**Choosing the strain along [100] under uniaxial stress for a target Fermi velocity in Al2CoCu (P4/mmm)**

For Al2CoCu (P4/mmm), we search for the strain along [100] under uniaxial stress that gives a Fermi velocity of 4.639 ×10⁵ m/s, with a tolerance of 0.020 ×10⁵ m/s. The calculations use AM05 in SIESTA. The crystal structures had been relaxed with PBE before these calculations. The settings we are able to run are -1.5, -0.75, 0, +0.75 and +1.5 %, and no others.

Starting at 0 %, we obtain 4.519 ×10⁵ m/s. We are below the target and do not yet know which way to go, so we also run at +0.75 %. That gives 4.628 ×10⁵ m/s. The result lies within the tolerance, which completes the search.